Which pressure brings the volume per atom of TaC (rock salt) to 10.734 Å³, within 0.010 Å³? Calculations with PET-OMAD-S, carried out in UPET, settle this. The available runs are limited to 0, 2, 4, 6 and 8 GPa.

At 0 GPa, the calculation yields 10.941 Å³. At this stage the value is too high. Because pressure lowers the volume per atom, the search moves to 4 GPa. The result is 10.803 Å³. A linear estimate from the last two runs puts the target near 6.0 GPa. We run at 6 GPa, the closest available setting, and obtain 10.737 Å³. The target is reached at 6 GPa, where the value is 10.737 Å³. This took three runs.